### Selecting from crystals of space group Cm by effective hole mass

Among 8 crystals of space group Cm, the aim is an effective hole mass of 0.4 mₑ within 0.1 mₑ. Candidates are calculated one after another with r2SCAN+D3(BJ) in the unnamed code. Structural relaxation preceded the calculations and was done with r2SCAN.

From earlier calculations, the band gap of every candidate is already known, as listed below.

```
candidate    band gap (eV)
AlGa3P2N2              0.7
AlIn3AsP3              1.4
Ga3In4AsP6             1.2
Mg2Cd2Te3S             1.7
Al2GaInO6              3.2
Ga2In4As3P3            0.6
AlIn6As7               0.4
Sc3AlGa2N6             2.6
```

Among crystals of space group Cm, a larger band gap has mostly gone with a larger effective hole mass in earlier results, and the search uses this as a guide.

The search begins with Ga3In4AsP6, which gives 0.2 mₑ.

Since the result is too low, the next candidate has a larger band gap. Mg2Cd2Te3S, with 1.7 eV, gives 0.4 mₑ.

The target of 0.4 mₑ is met within the tolerance by this crystal, and no further candidates are needed.